The aim is to determine the pressure for which Ba2LaTaO6 (C2/m) attains a lattice parameter c of 6.136 Å, within a tolerance of 0.005 Å. The calculations are carried out in UPET 0.3.1 with PET-MAD-S 1.6. Calculations are available only at the following settings: 0, 2.5, 5 and 10 GPa.

Starting at 0 GPa, the value obtained is 6.162 Å. So far the result is too high. It is known that pressure usually shortens the lattice parameters. The search therefore moves to 5 GPa, which yields 6.109 Å. A linear estimate based on the last two results places the target near 2.5 GPa. The closest setting that can be used is 2.5 GPa, and it yields 6.133 Å. The run at 2.5 GPa, giving 6.133 Å, satisfies the target of 6.136 Å. In all, three runs were made.